Among 12 crystals that contain antimony, I want one whose transverse speed of sound is 2.25 km/s, within 0.04 km/s. I run PET-OMAD-S in UPET, one candidate after another. The mean atomic mass is known in advance for all candidates:

<table>
<tr><th>candidate</th><th>structure</th><th>mean atomic mass (u)</th></tr>
<tr><td>Ga3SbAs2</td><td>I-4m2</td><td>80.1</td></tr>
<tr><td>Sc2SbP</td><td>P4/mmm</td><td>60.7</td></tr>
<tr><td>AlBSb2</td><td>R3m</td><td>70.3</td></tr>
<tr><td>Al2InSbAs2</td><td>Imm2</td><td>73.4</td></tr>
<tr><td>AlGaIn3Sb5</td><td>Pm</td><td>105.0</td></tr>
<tr><td>CaCd2Sb2</td><td>P-3m1</td><td>101.7</td></tr>
<tr><td>Al2GaInSb3As</td><td>Pm</td><td>84.8</td></tr>
<tr><td>Al4SbP2N</td><td>P-4m2</td><td>38.2</td></tr>
<tr><td>Al2Ga2In4Sb3As5</td><td>Cm</td><td>87.0</td></tr>
<tr><td>Al8Sb7As</td><td>Fmm2</td><td>71.4</td></tr>
<tr><td>Al4Bi2SbAs</td><td>P-42m</td><td>90.3</td></tr>
<tr><td>Ga4SbAs2P</td><td>I-42m</td><td>72.7</td></tr>
</table>

Among crystals that contain antimony, a higher mean atomic mass has mostly gone with a lower transverse speed of sound in earlier results. This guides my choice. The first calculation, for AlGaIn3Sb5, gives 2.06 km/s. Below target. The next choice is CaCd2Sb2, with a lower mean atomic mass of 101.7 u, giving 1.74 km/s. The rule of thumb fails for CaCd2Sb2: its result moved away from the target. The mean atomic mass alone is not enough. I continue. To bring the value up, Ga3SbAs2 is taken next, with a lower mean atomic mass of 80.1 u. It gives 2.50 km/s. The last two results, joined by a straight line, point to a mean atomic mass of about 87.2 u. I pick Al2Ga2In4Sb3As5, at 87.0 u, and get 2.23 km/s. That is the crystal sought. I needed four runs to find it.